Search of crystals that contain silicon for a given density of states near the Fermi level

The 12 crystals that contain silicon are searched for a density of states near the Fermi level of 0.555 states/eV per atom, within 0.020 states/eV per atom, by calculating one candidate at a time with rev-vdW-DF2 in Quantum ESPRESSO 7.5. Before these calculations, each structure was relaxed with PBEsol. Already known for all candidates is the mean atomic mass:

```
candidate	mean atomic mass (u)
Ni2PdPtSi4 (Pm)	66.4
ZrVMoSi6 (P2)	45.2
ZrSiGe2 (P3m1)	66.1
ZrTiMoSi6 (P2)	44.8
NbV2WSi4 (Pmm2)	61.4
SiGe2Sn (P3m1)	73.0
SiGe2Pb (P3m1)	95.1
Si5Ge3Sn2 (R3m)	59.6
WSiGe (I4mm)	94.9
SiSn3 (P3m1)	96.1
ZrHfMoSi6 (P2)	59.4
ZrNbV2Si4 (Pmm2)	49.8
```

Earlier results for crystals that contain silicon show that a higher mean atomic mass mostly goes with a lower density of states near the Fermi level. This guides the choice among the candidates.

SiSn3 comes first and gives 0.098 states/eV per atom. Too low. Next is ZrNbV2Si4, whose mean atomic mass is lower at 49.8 u, giving 0.698 states/eV per atom. The last two results, joined by a straight line, reach the target at a mean atomic mass of about 60.8 u. Of the remaining crystals, NbV2WSi4 with 61.4 u is closest. It gives 0.569 states/eV per atom. This crystal meets the target 0.555 states/eV per atom within the tolerance and ends the search after three runs.